The aim of this search is to find the strain along [010] under uniaxial stress at which the volume per atom of Hf3VO8 (C2/m) reaches 11.873 Å³, within 0.005 Å³. Each run is a PBEsol calculation in the unnamed plane-wave code. Only the settings 0, +1, +2 and +3 % can be computed.

The search starts at +1 %, where the result is 11.804 Å³. The next setting follows from the fact that stretching a crystal usually gives it more volume. Since the value so far is too low, the run is made at +2 %, and the result is 11.839 Å³.

The last two results define a straight line that reaches the target at about +3.0 %. Since the closest setting available is +3 %, the next run uses it and gives 11.873 Å³. That is close enough to the target of 11.873 Å³, and the search stops after three runs.